# Finding the share of Te replaced by S that gives MgTe (wurtzite) the wanted Young's modulus

The aim here is to find the share of Te replaced by S at which MgTe (wurtzite) has a Young's modulus of 40 GPa, to within 1 GPa, using r2SCAN in VASP 6.6.1. The calculations are limited to a fixed set of settings, namely 0, 25, 50, 75 and 100 %.

A first calculation at 0 % yields 36 GPa. Next came 50 %, which gave 43 GPa. It was chosen because the first run, made at the outermost setting, had produced a value that was too low, leaving only the settings on one side.

From a linear estimate based on the last two runs, the target lies at about 29 %. Running at 25 %, the nearest available setting, yields 39 GPa. The result falls within the tolerance, which completes the search in three runs.

The following table brings together each of the runs described above, kept in their original order.

\begin{tabular}{lr}
\hline
share replaced (\%) & Young's modulus (GPa) \\
\hline
0 & 36 \\
50 & 43 \\
25 & 39 \\
\hline
\end{tabular}